Matching the in-plane stress of TiO2 (P4_2/mnm) to a target by changing the biaxial strain in the (100) plane

Calculations with LDA in SIESTA 5.4.2 are used to find at which biaxial strain in the (100) plane the in-plane stress of TiO2 (P4_2/mnm) comes to -9.053 GPa, within 0.900 GPa. Calculations can be done at -3, -1.5, +1.5 and +3 % only.

A first calculation at -1.5 % yields -4.319 GPa.

The last result is too high, and more stretching needs more tensile stress. The next setting is -3 %. It yields -8.989 GPa. This is within the tolerance, so the search ends.